Here the target is a mean nearest-neighbour distance of 2.4448 Å for Ga4As3P (R3m), within 0.0020 Å, and the quantity we vary is the strain along [0001] under uniaxial stress. Calculations are done with GFN1-xTB in tblite 0.8.0. Keep in mind that calculations are available only at -4.5, -3, -1.5 and 0 %, so the answer has to be one of these settings.

A first run at -1.5 % gives 2.4602 Å.

So far the result is too high. Recall that stretching a crystal usually moves its atoms apart. Following that, we try -4.5 % next and obtain 2.4273 Å.

Fitting a straight line to the last two results suggests -2.9 %. Rounding to the nearest available setting, we run -3 % and get 2.4437 Å.

This is within the tolerance, so the search stops here.